### Screening crystals of space group Im-3 by formation energy

We look for a crystal among 12 crystals of space group Im-3 with a formation energy of -2.079 eV/atom, to within 0.040 eV/atom. Each candidate is calculated separately, using PBE+U in VASP.

The following table gives the known mean atomic mass of each candidate.

<table>
<tr><th>candidate</th><th>mean atomic mass (u)</th></tr>
<tr><td>Cr4Co3AgO12</td><td>34</td></tr>
<tr><td>BaMn7O12</td><td>36</td></tr>
<tr><td>LuMn4Cu3O12</td><td>39</td></tr>
<tr><td>YCr4Ni3O12</td><td>33</td></tr>
<tr><td>SrCr7O12</td><td>32</td></tr>
<tr><td>Mn3Ni4PbO12</td><td>40</td></tr>
<tr><td>Ti4Ni3PbO12</td><td>38</td></tr>
<tr><td>Gd12InNi6</td><td>124</td></tr>
<tr><td>SrCo3Ru4O12</td><td>43</td></tr>
<tr><td>YFe3Ni4O12</td><td>34</td></tr>
<tr><td>SrMn7O12</td><td>33</td></tr>
<tr><td>KMn3Cr4O12</td><td>30</td></tr>
</table>

Among crystals of space group Im-3, a higher mean atomic mass has mostly gone with a higher formation energy in earlier results, and the search uses this to choose the next candidate.

For the first candidate, YFe3Ni4O12, the calculation gives -1.512 eV/atom. Since the value is too high, we pick KMn3Cr4O12, whose mean atomic mass is lower at 30 u. The calculation gives -2.094 eV/atom. This crystal therefore meets the target of -2.079 eV/atom, and the search is complete after two runs.